Selecting from crystals of three elements by density

Which of 10 crystals of three elements has a density of 3.2 g/cm³, within 0.2 g/cm³? The density is calculated with LDA in CP2K 2026.2, one candidate at a time.

Each candidate comes with a known mean atomic mass, listed below.

\begin{tabular}{lrr}
\hline
candidate & structure & mean atomic mass (u) \\
\hline
YSc2N3 & P-3m1 & 37 \\
CrAlF5 & Immm & 25 \\
Sn3PbO4 & I4mm & 78 \\
MgCO3 & R-3c & 17 \\
InAgSe2 & R-3m & 95 \\
Ga3As2P & P3m1 & 65 \\
Zn3CdSe8 & R-3 & 78 \\
Y2In5N7 & R-3m & 61 \\
AsPTe3 & C2/m & 98 \\
CdSnS3 & R3m & 65 \\
\hline
\end{tabular}

For crystals of three elements, earlier results link a higher mean atomic mass to a higher density in most cases, which guides the choice of candidate.

1. The search starts with Y2In5N7: 7.9 g/cm³.
2. This is more than the target, which points toward a lower mean atomic mass. MgCO3, with 17 u, gives 3.1 g/cm³.

This is the crystal that was looked for, and the search ends.